Which of 13 crystals that contain cadmium had a minimum direct gap of 1.12 eV, to within 0.08 eV, was determined by calculating one candidate at a time with PBEsol in Quantum ESPRESSO. Values of the volume per atom, taken from earlier calculations, were available for all candidates and are listed below.

| candidate | volume per atom (Å³) |
|---|---|
| In2CdSe4 (Aem2) | 28.1 |
| Cd2MoSiO7 (Cm) | 13.6 |
| Mg4CdO5 (I4/mmm) | 10.3 |
| KCdGeO3F (P-6m2) | 17.0 |
| Cd2WMoO8 (P2) | 12.4 |
| CdAg2SiTe4 (I-42m) | 30.7 |
| MgZnCdO3 (P-3m1) | 10.7 |
| ZnCd3Te4 (Pm) | 32.7 |
| BeCd2Te2Se (I-4m2) | 28.0 |
| MgCdS2 (R3m) | 23.6 |
| Be3CdTe2S2 (Cmm2) | 20.5 |
| MgCdTe2 (P-4m2) | 33.8 |
| ZnCd2Te2Se (Imm2) | 30.1 |

Earlier results for crystals that contain cadmium had shown that those with a larger volume per atom mostly had a smaller minimum direct gap. This guided the choice of candidates.

The first candidate, CdAg2SiTe4, gave a minimum direct gap of 0.21 eV.

This was too low, so a crystal with a smaller volume per atom came next: Be3CdTe2S2, with 20.5 Å³. It gave 1.15 eV.

This crystal was the one sought, and no further candidates were examined.